Task: find the share of In replaced by Ga at which In3Se2S (single layer) has a film height of 4.996 Å (tolerance 0.040 Å). Calculations are run with PBEsol in GPAW 26.7.0. Calculations can be carried out at 0, 33.3, 50, 83.3 and 100 % and at no other settings.

A first run at 100 % gives 4.899 Å.

The first run was made at an end of the available range and gave a value that was too low, so only settings on one side remain. 83.3 % was run next and gave 5.108 Å.

The target of 4.996 Å is bracketed by the results for 83.3 % and 100 %, and these settings are neighbours, but both results are outside the tolerance. The search therefore ends without a setting. The closest result is 4.899 Å, obtained with 100 %. A straight line between the two results gives about 92 %.